Here the question is which of 14 crystals that contain zirconium gives an effective hole mass of 0.80 mₑ. A deviation of 0.06 mₑ is allowed. The effective hole mass is calculated candidate by candidate, using SCAN in VASP. The crystal structures were relaxed beforehand with r2SCAN. Each candidate's band gap comes from an earlier calculation. The table gathers these values.

```
candidate             band gap (eV)
ZrHfGe2O6 (Amm2)                2.8
ZrGeO4 (P2_1/c)                 3.1
ZrHfGe2O8 (Pm)                  4.4
Zr2Si2SO7 (Cm)                  3.3
ZrSi4Sn3S2O14 (Pm)              1.8
ZrHfO4 (Pc)                     4.4
BaZrO3 (I4/m)                   3.7
ZrTiGe2O6 (Amm2)                2.7
Mg2ZrHfTi2O10 (Cm)              3.4
ZrTi3O8 (P2)                    3.2
LaZrNO2 (I2_12_12_1)            2.7
Zr2HfSiO8 (C2/m)                3.0
CaZr2PbO6 (I-42m)               3.6
ZrSi2GeO8 (P3m1)                4.7
```

For crystals that contain zirconium, earlier results link two properties. When the band gap is larger, the effective hole mass is mostly larger. The search follows this trend.

The first candidate is Mg2ZrHfTi2O10. Its effective hole mass comes out at 3.08 mₑ. The value is too high. The next crystal, ZrTiGe2O6, has a smaller band gap: 2.7 eV. It gives 0.78 mₑ. The value lies within the tolerance. The crystal we wanted has been found.